**Finding a target effective hole mass among crystals of four elements**

The runs below search 11 crystals of four elements for one whose effective hole mass is 1.55 mₑ, allowing 0.06 mₑ either way. Each run covers one candidate and uses RPBE in SIESTA 5.4.2. Before these calculations, all structures were relaxed with a different method, PBE.

For each candidate, the band gap is already known from previous calculations. These values are listed below.

```
candidate          band gap (eV)
BeCdHgTe3 (P3m1)           0.666
CsSnICl2 (P4/mmm)          0.485
Zr2HfGeS8 (Pmm2)           0.304
LaTaSi2O8 (I-4)            3.038
HfAl2PbO6 (Imm2)           3.071
YTaSi2O8 (I-4)             3.331
ScTaSi2O8 (I-4)            3.475
ScPb2BiO6 (Imm2)           1.345
ZrHfGe2O8 (Pm)             3.720
SrSn2PbO6 (I-42m)          1.279
Mg2ZnHgTe4 (R3m)           0.900
```

The choice of candidates is guided by earlier results for crystals of four elements. In these, a larger band gap has mostly come with a larger effective hole mass.

The search begins with ZrHfGe2O8, which gives 2.96 mₑ. That is above the target. The next candidate therefore has a smaller band gap: ScPb2BiO6, at 1.345 eV, which gives 0.98 mₑ. To bring the result up, the search picks a crystal with a larger band gap: LaTaSi2O8 (3.038 eV). It gives 1.27 mₑ. Too low, so the next choice is ScTaSi2O8, whose band gap is larger (3.475 eV). The result is 1.58 mₑ. This crystal fits the search, and no further candidates are needed.